**Choice of biaxial strain in the (001) plane for a target mean nearest-neighbour distance of CdPb2Te2Se (I4mm)**

For CdPb2Te2Se (I4mm), the biaxial strain in the (001) plane giving a mean nearest-neighbour distance of 3.02 Å (within 0.01 Å) is determined by PET-MAD-S 1.6 calculations in UPET. Only the settings 0, +1, +2 and +3 % are accessible to the calculations.

A first run at 0 % gives 3.04 Å.
With the value of the first run too high at the extreme setting, the search can proceed in one direction only. It continues with +2 %, giving 3.00 Å.
A linear estimate from the last two runs gives about +1.0 %. The closest setting available is +1 %, which yields 3.02 Å.
This is within tolerance of the target, 3.02 Å, and the search ends after three runs.

All runs described above, in the order performed:

```
strain (%)  mean nearest-neighbour distance (Å)
0                                          3.04
2                                          3.00
1                                          3.02
```